Which of these 13 crystals of three elements has a density of 7.71 g/cm³, within 0.30 g/cm³? The density is calculated with PBEsol in the unnamed code, one candidate at a time. Below is the mean atomic mass of each candidate, known beforehand.

\begin{tabular}{lr}
\hline
candidate & mean atomic mass (u) \\
\hline
Si3GeSn (R3m) & 55.1 \\
Hf3GeO8 (Immm) & 61.3 \\
Mg2SbN3 (Cmc2\_1) & 35.4 \\
Al4Ni3Ag (Im-3m) & 49.0 \\
TiTa3Si2 (Fmm2) & 107.8 \\
Ag2AuSb (P3m1) & 133.6 \\
CrAuS2 (R-3m) & 78.3 \\
GdB3C3 (R3m) & 32.2 \\
VMoSi4 (Cmmm) & 43.2 \\
PbSbCl (P3m1) & 121.5 \\
Al5InAs6 (P3m1) & 58.3 \\
WMoSi4 (Imma) & 65.4 \\
SiSn5N8 (Pm) & 52.4 \\
\hline
\end{tabular}

The choice here is guided by earlier results for crystals of three elements, where a higher mean atomic mass has mostly come with a higher density. First up is TiTa3Si2, with a result of 11.46 g/cm³. That is too high, so the next candidate has a lower mean atomic mass: Al5InAs6, with 58.3 u. It gives 4.09 g/cm³. A straight line through the last two results puts the target at a mean atomic mass of about 82.6 u. Of the candidates left, CrAuS2 comes nearest, at 78.3 u, and gives 7.91 g/cm³. So this is the crystal in question, and the search stops after three runs.